### Search among crystals of space group P3m1 for a prescribed minimum optical phonon frequency

The search concerns which of 13 crystals of space group P3m1 has a minimum optical phonon frequency of 92.8 cm⁻¹ to within 5.0 cm⁻¹. Candidates are evaluated one by one using PBEsol in the unnamed plane-wave code.

Below, the candidates are given with the volume per atom known from earlier calculations.

| candidate | volume per atom (Å³) |
|---|---|
| NbVB | 12.779 |
| Al4SbAs2P | 23.665 |
| Sr4AlGa3Si4H4 | 18.133 |
| Ga5InN6 | 12.021 |
| Al3Sb2As | 26.987 |
| ScAl5N6 | 11.044 |
| Zr2NbCN2 | 11.587 |
| TiMo2SiC4 | 12.100 |
| ZnHgTeSe | 28.237 |
| AlGaBiP | 25.437 |
| YGa2InN4 | 13.960 |
| TiNb2MoN4 | 10.159 |
| AlMoN2 | 11.045 |

Earlier results for crystals of space group P3m1 show that a larger volume per atom mostly goes with a lower minimum optical phonon frequency, and this trend is used to guide the choice of candidates. A value of 32.7 cm⁻¹ is obtained for Al3Sb2As, the first candidate. A smaller volume per atom is sought next because the value is too low, and Al4SbAs2P, with a volume per atom of 23.665 Å³, gives 44.6 cm⁻¹. Linear estimation based on the last two results indicates a volume per atom of roughly 10.210 Å³. The candidate nearest to this, TiNb2MoN4 at 10.159 Å³, results in 136.1 cm⁻¹. A linear estimate from the last two results puts the target near a volume per atom of 16.550 Å³. The nearest remaining candidate, Sr4AlGa3Si4H4, with 18.133 Å³, yields 92.4 cm⁻¹. The target of 92.8 cm⁻¹ is thus met by this crystal, and no further candidates were examined.